Calculations with r2SCAN in VASP 6.6.1 are carried out at several values of the share of Zn replaced by Cd until the band gap of ZnTe (zinc blende) lies within 0.05 eV of 1.79 eV. The geometries were taken from an earlier relaxation with PBEsol. Runs can be performed only at 0, 25, 50, 75 and 100 %.

Starting at 75 %, one obtains 1.40 eV. With the value too low and only one run available, the direction is unknown, and a second run at 25 % returns 1.67 eV. Linear estimation from the last two runs suggests 3 %. Taking the nearest available setting, 0 %, one obtains 1.94 eV. The target of 1.79 eV lies between the results for 0 % and 25 %, which are neighbouring settings, but neither falls within the tolerance. The closer of the two is 25 %, at 1.67 eV. A linear interpolation between them reaches the target at about 14 %.